Among 11 films that contain sulfur, the aim is an electron affinity of 5.412 eV within 0.090 eV. Candidates are calculated one after another with r2SCAN in VASP 6.6.1. All calculations use structures relaxed beforehand with PBEsol.

For each candidate, earlier calculations provide the band gap:

| candidate | crystal structure | film | band gap (eV) |
|---|---|---|---|
| Hg5Si2Ge3S5(11-20) | – | 9 Å, Si at the surface | 0.72 |
| ZnHgS2(11-20) | – | 8 Å, S at the surface | 1.78 |
| TiSnS4(110) | Imma | 5.0 Å | 1.01 |
| NiS2(110) | Pa-3 | 3.9 Å | 0.19 |
| Zn3Cd2SeS4(11-20) | R3m | 5.9 Å | 2.42 |
| AlAgSeS(010) | Cc | 8.2 Å | 2.24 |
| MgCd3S4(010) | P2_1/m | 7.6 Å | 0.95 |
| SrCa4S5(11-20) | R-3m | 8.1 Å | 2.73 |
| ZnS(10-10) | – | 10 Å, S at the surface | 2.87 |
| Mg3TeSeS(11-20) | P3m1 | 8.5 Å | 2.93 |
| ZrSnS4(110) | – | 8 Å, S at the surface | 1.18 |

Guiding the choice is a trend seen in earlier results for films that contain sulfur: a larger band gap mostly goes with a smaller electron affinity.

The search begins with Zn3Cd2SeS4(11-20), which gives 3.675 eV.

For Hg5Si2Ge3S5(11-20), chosen for its smaller band gap of 0.72 eV after a result that was too low, the calculation gives 4.612 eV.

This is too low, so a crystal with a smaller band gap comes next: NiS2(110), whose band gap is 0.19 eV. It gives 5.387 eV.

At 5.387 eV, the value for NiS2(110) meets the target of 5.412 eV, found after three runs.